How to pick, from crystals that contain phosphorus, a crystal with a given effective electron mass

Here we search among 11 crystals that contain phosphorus for a crystal with an effective electron mass of 0.825 mₑ, give or take 0.030 mₑ. Each candidate is calculated separately with PBEsol+D3(BJ) in SIESTA.

We can draw on earlier calculations here, since they give the minimum direct gap of every candidate. The table that follows summarizes them.

```
candidate,structure,minimum direct gap (eV)
K5AuAsP,P6_3mc,0.801
GaBSbP,R3m,1.358
In7As3P4,Cm,0.375
In3BP4,P-43m,1.019
AlIn5P6,P3m1,1.076
GaIn3P4,R3m,0.645
SrCa2P2O8,R-3m,5.403
Al4SbAs2P,Amm2,0.639
Al5As2P3,R3m,2.225
P3N5,Imm2,2.872
InBSbP,R3m,0.863
```

Earlier work on crystals that contain phosphorus shows a trend that helps here, since a larger minimum direct gap tends to come with a larger effective electron mass. Following this trend, we can pick the next candidate more sensibly.

To get started, we calculate AlIn5P6 and obtain 0.094 mₑ. Since the result is too low, the next candidate should have a larger minimum direct gap. SrCa2P2O8, at 5.403 eV, gives 1.115 mₑ. To bring the value down toward the target, we pick a crystal with a smaller minimum direct gap, namely P3N5 with 2.872 eV. It yields 0.845 mₑ. With this result we have found the crystal we were after, and no further calculations are needed. In total, the search for 0.825 mₑ took three runs.